Dependence of the lattice parameter c of YSb (rock salt) on the share of Y replaced by Sc and choice of a working point

For YSb (rock salt), the share of Y replaced by Sc is to be found at which the lattice parameter c comes to 6.20 Å ± 0.02 Å. Each setting is calculated with PBE in VASP. The possible settings for a run are limited to 0, 33.3, 66.7 and 100 %, so the answer has to be found among these values.

The first run, at 33.3 %, gives 6.12 Å. This is too low. One run does not show which way to move, so a second run is made at 66.7 %. It gives 6.02 Å.

Assuming a straight-line dependence through the last two runs, the target would be met at about 7 %. At 0 %, the nearest available setting, the result is 6.20 Å. The result lies close enough to the target of 6.20 Å, and the search stops after three runs.